Which of 13 crystals of three elements has an electronic permittivity of 3.376, within 0.200? This was determined by calculating the electronic permittivity of one candidate at a time in VASP 6.6.1 with PBEsol.

From earlier calculations, band gap is available for every candidate and is given in the table below.

| candidate | structure | band gap (eV) |
|---|---|---|
| SrCd3F8 | Pm-3m | 3.38 |
| Al2GaN3 | Immm | 2.63 |
| SrCa3Se4 | Pm-3m | 1.91 |
| Mg6Se5S | P-62m | 2.49 |
| K4ClF3 | Pm-3m | 5.46 |
| ZnSiO3 | R3c | 3.67 |
| Ag3PS3 | R3c | 0.98 |
| LiGaO2 | Pna2_1 | 3.26 |
| RbYO2 | R-3m | 3.57 |
| MgTiO3 | R32 | 2.76 |
| Mg3SeS2 | Cmcm | 3.01 |
| RbLuTe2 | R-3m | 1.16 |
| K4HBr3 | Pm-3m | 3.27 |

Previous results on crystals of three elements were used as a guide. For these, a larger band gap has mostly been accompanied by a lower electronic permittivity.

The search begins with RbLuTe2. Its electronic permittivity comes out as 6.944.

As the result is above the target, LiGaO2 was chosen next for its larger band gap (3.26 eV). This gives 3.330.

The result lies within tolerance, so this is the crystal being searched for.